The task is to pick from 9 crystals that contain tellurium the one whose band gap comes within 0.030 eV of 0.501 eV. Calculations with r2SCAN in VASP are run for one candidate at a time. From earlier calculations we have the formation energy for each candidate. These values are shown below.

```
candidate    structure  formation energy (eV/atom)
Cd6TeSe4S           Cm                       −0.72
Ge6Te3Se2S        C2/m                       −0.05
Cd6Te3Se2S        P3m1                       −0.63
Cd2Ge2Te3Se       Pmmm                       −0.22
Rb2Cu2TeSe        P4mm                       −0.64
AlAgHg2Te4       I-42m                       −0.31
Pb8TeSe3S4          Pm                       −0.64
Mg2CdHg3Te6         C2                       −0.53
AgSbTe2         P4/mmm                       −0.04
```

Earlier results for crystals that contain tellurium show that formation energy and band gap mostly move in opposite directions, so that a higher formation energy tends to go with a smaller value of band gap. We use this to guide the choice among the candidates.

The search opens with Cd6TeSe4S, whose band gap is 0.856 eV.

The value lies above the target, so the next candidate should have a higher formation energy. We take Mg2CdHg3Te6, with −0.53 eV/atom, and obtain 0.741 eV.

From a linear estimate through the last two results, the target should lie at a formation energy near −0.13 eV/atom. Of the candidates still open, Ge6Te3Se2S at −0.05 eV/atom is nearest. It gives 0.283 eV.

A linear estimate from the last two points places the target at a formation energy of roughly −0.28 eV/atom. We therefore take AlAgHg2Te4 (−0.31 eV/atom), the nearest of those left, and obtain 0.498 eV.

With this result the search ends, since the crystal matches the target of 0.501 eV.